We sought the thickness of a film with (001) faces at which MgO (rock salt) had a band gap of 3.679 eV, within 0.010 eV, and answered the question with vdW-DF in SIESTA. Only the settings 4.3, 6.4, 8.5 and 10.6 Å were open to calculation.

The value obtained in the first run, at 6.4 Å, was 3.569 eV. As the result lay below the target and the direction was not yet known, a second run was made at 8.5 Å. This gave 3.682 eV. Since the value was within the tolerance, the search concluded, having required two runs in all.